Minimum direct gap as a selection criterion for crystals of space group P6_3mc

The aim is to identify which of 10 crystals of space group P6_3mc has a minimum direct gap of 2.4 eV, within 0.1 eV. The minimum direct gap is calculated for one candidate at a time, using HSEsol in VASP. The geometries were taken from an earlier relaxation carried out with PBE.

The table below gives the known mean atomic mass of every candidate.

| candidate | mean atomic mass (u) |
|---|---|
| Zn3Se2S | 64.4 |
| HgZnTe2 | 130.3 |
| TiSiC2 | 25.0 |
| Zn2SeS | 60.4 |
| HgCdTe2 | 142.1 |
| MgHgTe2 | 120.0 |
| ZnS | 48.7 |
| SnC | 65.4 |
| SiGe3 | 61.5 |
| SiC | 20.0 |

Previous calculations on crystals of space group P6_3mc show a tendency for the minimum direct gap to be smaller when the mean atomic mass is higher. This tendency informs the choice of the next candidate.

The search begins with SnC. Its minimum direct gap is calculated to be 1.5 eV.

Being below the target, this result points to a crystal with a lower mean atomic mass. ZnS, whose mean atomic mass is 48.7 u, gives 3.2 eV.

On a linear estimate from the last two results, the target corresponds to a mean atomic mass of about 56.6 u. The candidate nearest to this is Zn2SeS, at 60.4 u, and the calculation gives 2.4 eV.

This crystal meets the criterion, and no further candidates need to be examined.